The task is to find which of 9 point defects in crystals that contain selenium has a change in volume per atom of 1.7 %, within 0.1 %. The change in volume per atom is computed with rev-vdW-DF2 in VASP, one candidate at a time.

For each candidate we already have the distance to the site's neighbours from previous calculations, as listed here:

```
candidate    crystal structure                      defect  mean distance to neighbours (Å)
Ge8Se7S                     Pm                    7.14% Br                           2.9175
ZrHf2Te2Se4               P3m1   P-doped, cell of 36 atoms                           2.5593
NbMo3Se4S4                  Pm                    12.5% Sb                           2.8847
TaW3Se8                  P-6m2  Mo-doped, cell of 36 atoms                           2.5516
NbWSe2S2                 P-6m2  Br-doped, cell of 24 atoms                           2.6406
W3MoSe6S2                 P3m1                    16.7% Br                           2.6525
ZrPt2Se6                 P-3m1  As-doped, cell of 36 atoms                           2.5314
WMoSe2S2                  P3m1                      25% Sb                           2.8894
WMo3Te6Se2                Pmm2  Bi-doped, cell of 24 atoms                           3.0789
```

Earlier results for point defects in crystals that contain selenium show that those with a larger distance to the site's neighbours mostly have a larger change in volume per atom. We use this to guide the choice of the next candidate.

Starting with Mo-doped TaW3Se8, we obtain 0.0 %.

The result falls short, so we pick W3MoSe6S2 with 16.7% Br, with a larger distance to the site's neighbours of 2.6525 Å. Its result is 0.8 %.

Since the value is too low, the next choice is NbMo3Se4S4 with 12.5% Sb, whose distance to the site's neighbours of 2.8847 Å is larger. It yields 1.7 %.

That result is within the tolerance, so this crystal is the one sought.